### Reaching a target density in Si2Ge3Sn (Imm2) by varying the biaxial strain in the (001) plane

Goal: a density of 4.53 g/cm³ for Si2Ge3Sn (Imm2), within 0.01 g/cm³, by choosing the biaxial strain in the (001) plane. Method: PBEsol, run in VASP. Runs are available only at -2.4, -1.2, 0, +1.2 and +2.4 %.

The starting point is 0 %. There the value is 4.65 g/cm³.

At this point the value is too high. A known fact helps here: stretching a crystal usually lowers its density. It points the search toward +2.4 %. The value for +2.4 % is 4.53 g/cm³. This falls within the tolerance. No further runs are needed.